# Finding the biaxial strain in the (100) plane that gives W2MoSi6 (C222) the wanted minimum optical phonon frequency

The aim of this search is the biaxial strain in the (100) plane that brings the minimum optical phonon frequency of W2MoSi6 (C222) to 148.1 cm⁻¹ within 0.8 cm⁻¹. All runs use PBE in VASP. I have set up calculations at 0, +0.8, +1.6 and +2.4 % only. Settings between these values are not possible.

My first calculation was at 0 %. The result is 153.2 cm⁻¹.

Since the first value, taken at one end of the available settings, was too high, the remaining candidates all lie on a single side. Next comes +0.8 %, and it gives 147.6 cm⁻¹. This is within the tolerance, so I stopped the search after two runs.